For RbScO2 (P6_3/mmc), the task is to find the biaxial strain in the (0001) plane at which the band gap equals 3.436 eV to within 0.007 eV. The runs below are PBE calculations done in VASP. The set of allowed settings is limited to -4.5, -3, -1.5 and 0 %.

The search begins with a run at -4.5 %, which gives 3.319 eV. The first run was made at an extreme setting, and the result was below the target. This leaves settings on one side only. We therefore try -1.5 % next and obtain 3.433 eV. This is within the tolerance, so the search ends after two runs.